Task: find the share of S replaced by Se that gave Sn2Pb3S5 (C2/m) a lattice parameter b of 4.1852 Å, to within 0.0070 Å. The calculations were done with PBEsol in VASP. The available settings were 0, 40, 60, 80 and 100 %, and no calculations were made between or beyond them.

At 60 %, the first calculation gave 4.2114 Å. As the first value was too high and its trend unknown, a second run was made at 80 %, which gave 4.2413 Å. According to a straight line through the two latest points, the target lay near 42 %. A run at 40 %, as close to this as possible, gave 4.1842 Å. This met the target: at 40 % the result was 4.1842 Å.

The runs, in the order in which they were made, were as follows.

| share replaced (%) | b (Å) |
|---|---|
| 60 | 4.2114 |
| 80 | 4.2413 |
| 40 | 4.1842 |